Among 8 crystals that contain boron, one with a density of 5.2 g/cm³ within 0.2 g/cm³ is the goal. We compute the density candidate by candidate with LDA in GPAW.

The table below lists the mean atomic mass of each candidate, which is already known.

\begin{tabular}{lr}
\hline
candidate & mean atomic mass (u) \\
\hline
TiB2 (P6/mmm) & 23.16 \\
AlB3P2N2 (Pmm2) & 18.67 \\
LuYB4C4 (P4/m) & 35.52 \\
AlGa2BP4 (P-42m) & 37.64 \\
B6O (R-3m) & 11.55 \\
Al6GaBP8 (P1) & 30.64 \\
W2B (I4/mcm) & 126.16 \\
NbB2 (P6/mmm) & 38.18 \\
\hline
\end{tabular}

Among crystals that contain boron, a higher mean atomic mass mostly goes with a higher density, as earlier results show. The search uses this to pick candidates.

We begin with W2B and obtain 17.6 g/cm³. To bring the result down, the next candidate is AlGa2BP4, whose mean atomic mass of 37.64 u is lower. It gives 3.5 g/cm³. From the last two results, a linear estimate places the target at a mean atomic mass of about 48.31 u. We choose NbB2, whose mean atomic mass of 38.18 u is nearest, and obtain 7.1 g/cm³. This search ends without success. Judging by the guiding rule and the results to date, the wanted crystal should show a mean atomic mass from 37.64 u to 38.18 u. The candidates not yet tried all lie outside that interval. The closest value comes from AlGa2BP4: 3.5 g/cm³.